Search over the biaxial strain in the (100) plane for a target Fermi velocity of Pt2Si (I4/mmm)

To locate the biaxial strain in the (100) plane giving a Fermi velocity of 11.482 ×10⁵ m/s (within 0.009 ×10⁵ m/s) for Pt2Si (I4/mmm), a series of r2SCAN calculations was run in the unnamed code. The grid of settings comprised 0, +1.2, +2.4 and +3.6 % only.

At 0 %, the initial calculation yielded 11.146 ×10⁵ m/s. The starting run was made at the end of the available range, and its value was too low. Only settings on one side were left, and +1.2 % was tried next. It gave 11.443 ×10⁵ m/s. The target had not yet been reached, although the last step went the right way, so the next run was made at +2.4 %, with the result 11.479 ×10⁵ m/s. The value was within the tolerance, and the search was complete after three runs.